The question is at which biaxial strain in the (0001) plane the mean nearest-neighbour distance of Pt2TeSe3 (P-3m1) reaches 2.591 Å, within 0.001 Å. Calculations with PBE+D3(BJ) in VASP provide the answer. Only the settings -1, 0, +1 and +2 % can be examined, as the runs are restricted to these values.

The search begins at 0 %, where the value is 2.573 Å. Because stretching a crystal usually moves its atoms apart, a result that is too low points to the side of the range where +1 % lies, and the run at that setting gave 2.582 Å. A straight line through the last two results reaches the target at about +2.0 %. The nearest available setting is +2 %, which gives 2.591 Å. This lies within the tolerance, and the search ended there.